# Selection of films with (010) faces by ionisation energy

For 11 films with (010) faces, the ionisation energy is calculated successively with PBE in GPAW 26.7.0 until one is found with a value of 5.701 eV, within 0.100 eV. For each candidate the band gap is known from prior calculations, as set out below.

| candidate | crystal structure | film | band gap (eV) |
|---|---|---|---|
| ZrHf3O8(010) | Cmmm | 10.4 Å | 2.755 |
| TiO2(010) | Pnma | 9.4 Å | 2.934 |
| HfSiO4(010) | Cmmm | 16.4 Å | 1.371 |
| CuAgS(010) | Cmcm | 10.3 Å | 0.474 |
| Cs3RbK2Au6Se6(010) | – | 11 Å, K at the surface | 1.508 |
| GeSnO4(010) | P2_12_12 | 7.7 Å | 1.281 |
| GaIn2Sb2As(010) | Cm | 4.5 Å | 1.167 |
| Al2In2BP5(010) | Cm | 5.8 Å | 0.431 |
| GaInAs2(010) | Cm | 4.2 Å | 1.502 |
| Sr2ZnWO6(010) | P2_1/c | 11.4 Å | 2.181 |
| Ba6SiGeI4(010) | Fdd2 | 10.7 Å | 0.404 |

Earlier results for films with (010) faces show that those with a larger band gap mostly have a higher ionisation energy, and this tendency guides the choice of candidates.

The search begins with Al2In2BP5(010), for which the calculation gives 5.329 eV. Since the value falls short of the target, the search turns to a crystal with a larger band gap, namely GaIn2Sb2As(010) (1.167 eV). The result is 4.930 eV. For GaIn2Sb2As(010), the result moved away from the target in spite of the rule of thumb. Evidently the band gap is not all that matters, and further candidates are considered. As the result is too low, Cs3RbK2Au6Se6(010) is chosen next, its band gap of 1.508 eV being larger. It produces 4.101 eV. The calculation for Cs3RbK2Au6Se6(010) departs from the target rather than approaching it. This indicates that other factors besides the band gap play a part. The search goes on. As the result is too low, Sr2ZnWO6(010) is chosen next, its band gap of 2.181 eV being larger. It produces 5.747 eV. With this value the search is complete, as this crystal meets the requirement.